Which of 13 films with (11-20) faces has an electron affinity of 2.7 eV, within 0.1 eV? To answer this, candidates are calculated one after another with PBEsol in GPAW. The calculations used crystal structures that had been relaxed beforehand with PBE. For each candidate, the band gap was already available from earlier calculations:

```
candidate          crystal structure                    film  band gap (eV)
MgCdSe2(11-20)                  P3m1                   4.3 Å          2.554
BN(11-20)                   wurtzite                   7.7 Å          3.923
Cd2Hg2SeS3(11-20)               P3m1                   4.3 Å          1.905
Cd3SeS2(11-20)                  P3m1                   8.5 Å          1.535
MnCdS2(11-20)                    R3m                   4.1 Å          0.603
AlGa2SbP2(11-20)                P3m1                   8.1 Å          0.935
GeSn(11-20)                     R-3m         6.6 Å, H-capped          0.788
GaInN2(11-20)                      –  7 Å, Ga at the surface          0.819
MgCd2Te2Se(11-20)               P3m1                   9.1 Å          1.512
LiYNCl(11-20)                    R3m                   7.0 Å          2.033
Si5Sn(11-20)                    P3m1         4.0 Å, H-capped          1.984
GaInAs2(11-20)                   R3m                   4.2 Å          1.508
NaYF4(11-20)                    R-3m                   5.9 Å          5.883
```

Among films with (11-20) faces, a larger band gap has mostly come with a smaller electron affinity in earlier results. The search used this to decide which candidate to try. We start with Si5Sn(11-20), which gives an electron affinity of 3.1 eV. This is too high, so a crystal with a larger band gap is next: MgCdSe2(11-20), whose band gap is 2.554 eV. It gives 3.7 eV. Contrary to the rule of thumb, the result for MgCdSe2(11-20) is further from the target. This means the band gap is not all that counts, and another candidate is needed. Since the value is too high, the next candidate is BN(11-20), with a larger band gap of 3.923 eV. Its result is 2.7 eV. The result matches the target of 2.7 eV within the tolerance, so this crystal is the one sought.